Here we have 11 crystals that contain magnesium, and we look for one with a band gap of 4.3 eV, within 0.1 eV. The band gap is calculated for one candidate at a time with B3LYP in VASP 6.6.1. Keep in mind that the structures were first relaxed with PBEsol, and only then were the values calculated with another method.

The table below lists the mean atomic mass of each candidate, which we already know.

| candidate | structure | mean atomic mass (u) |
|---|---|---|
| Mg2ZrSnO6 | Fm-3m | 35 |
| MgZn4CdO6 | P3m1 | 41 |
| MgIn2O4 | spinel | 45 |
| MgS | rock salt | 28 |
| Mg3ScAlO6 | R3m | 22 |
| SrMg2N2 | P-3m1 | 33 |
| MgTiO3 | R-3 | 24 |
| MgGa2O4 | spinel | 33 |
| Mg2ZnHgTe3Se | Pm | 97 |
| MgTe | wurtzite | 76 |
| MgSiN2 | Pna2_1 | 20 |

To choose well, we use what earlier results show for crystals that contain magnesium, namely that a higher mean atomic mass mostly comes with a smaller band gap.

The first candidate is SrMg2N2, which gives 3.5 eV.

Too low. So we look for a lower mean atomic mass and choose MgSiN2, at 20 u. Its result is 6.1 eV.

A straight line through the last two results puts the target at a mean atomic mass of about 29 u. Of the crystals left, MgS comes nearest, with 28 u, and it gives 4.3 eV.

This crystal meets the target of 4.3 eV, so no more candidates need to be checked. In total the search took three runs.